Surface energy of BaSi2 (CdI2 type) tuned by thickness of a film with (11-20) faces

Task: find the thickness of a film with (11-20) faces at which the surface energy of BaSi2 (CdI2 type) reached 0.455 J/m², within 0.004 J/m². Calculations were run with PBE in VASP 6.6.1. The runs were limited to 6.1, 8.2, 10.2 and 12.2 Å. No other settings were possible.

A first calculation at 12.2 Å gave 0.445 J/m². The first run had used a setting at one end of the range, and its result was too low. Only settings on one side were left, so 8.2 Å came next. It gave 0.470 J/m². With the target between the values found at 8.2 Å and 12.2 Å, the next setting chosen was 10.2 Å. It gave 0.455 J/m². The result lay within the tolerance, so the search stopped there.

Runs, in the order made:

| thickness (Å) | surface energy (J/m²) |
|---|---|
| 12.2 | 0.445 |
| 8.2 | 0.470 |
| 10.2 | 0.455 |